We ask at which share of Te replaced by Se the lattice parameter b of GaInTe2 (P2/m) reaches 4.242 Å, within 0.020 Å, and answer this with calculations using PBE in VASP 6.6.1. We restrict the runs to 0, 16.7, 50, 83.3 and 100 %, and no intermediate settings are computed.

The search starts at 0 %, where the result is 4.406 Å. With the first run at the edge of the range and its value too high, every remaining candidate lies on one side. The search turns to 50 % and obtains 4.241 Å. The value now falls within the tolerance, which ends the search after two runs.